Going through crystals that contain palladium to match a band gap

We're looking through 12 crystals that contain palladium for a band gap of 2.494 eV, with a tolerance of 0.100 eV. The band gap of each candidate is calculated with G0W0@PBE in VASP as we go. These calculations start from structures relaxed earlier with another method, namely PBEsol.

For every candidate, we already know the mean atomic mass, listed here:

```
candidate      structure  mean atomic mass (u)
Li2PdH4           I4/mmm                    18
PdAs2               C2/c                    85
Cs2PdCl6           Fm-3m                    65
HfPdSn      half-Heusler                   135
KNaPdH4            I-4m2                    25
TiPdGe      half-Heusler                    76
Cs2PdBr6           Fm-3m                    95
TiPdSn      half-Heusler                    91
HfPdPb      half-Heusler                   164
ZrHfPd2Sn2         P-4m2                   120
K2PdS2              Immm                    50
ZrPdGe      half-Heusler                    90
```

Because earlier results for crystals that contain palladium show a higher mean atomic mass mostly paired with a smaller band gap, the mean atomic mass guides which candidate to try. We start with HfPdSn, whose band gap comes out as 0.699 eV. The result lies below the target. The next candidate therefore has a lower mean atomic mass, namely TiPdGe at 76 u, and gives 0.820 eV. This undershoots. The search turns to Li2PdH4, whose mean atomic mass is lower at 18 u. The result is 2.575 eV. The crystal Li2PdH4 meets the target with 2.575 eV, after three runs.